Finding the biaxial strain in the (001) plane at which FeNi2Ge (P4/mmm) reaches the wanted maximum atomic spin moment

My goal was a maximum atomic spin moment of 2.00 μB for FeNi2Ge (P4/mmm), within 0.01 μB, by adjusting the biaxial strain in the (001) plane. I did the calculations in FLEUR MaX-R8.1 at the LDA (VWN) level. All structures had been relaxed with PBEsol first, and I used them as they were. I can't choose the setting freely. The runs can be done at -2, -1, 0, +1 and +2 % and at no other values.

At +2 %, the first result was 2.05 μB. The value from my first run was too high, and that run had used the last setting available in that direction. That left one side only, so I tried 0 % and got 1.95 μB. Following a straight line through the last two results, I expected the target near +1.0 %. So I tried +1 %, the nearest setting, and got 2.00 μB. Close enough to the target, so I stopped here.